For Ga4In2Se3S3 (single layer), the strain along a shortest lattice vector under uniaxial stress is varied until the mean nearest-neighbour distance comes to 2.4140 Å within 0.0007 Å, with each run calculated by PBEsol in GPAW 26.7.0. For now, the runs are limited to the settings 0, +1.5, +3 and +6 %.

The first run, at +3 %, gives 2.4224 Å. So far the result is too high. It is known that stretching a crystal usually moves its atoms apart. Following this, the search moves to +1.5 % and obtains 2.4187 Å.

From the last two runs, a straight line puts the target at about −0.4 %. Closest to that is 0 %, with a result of 2.4143 Å. Being within the tolerance, this result concludes the search.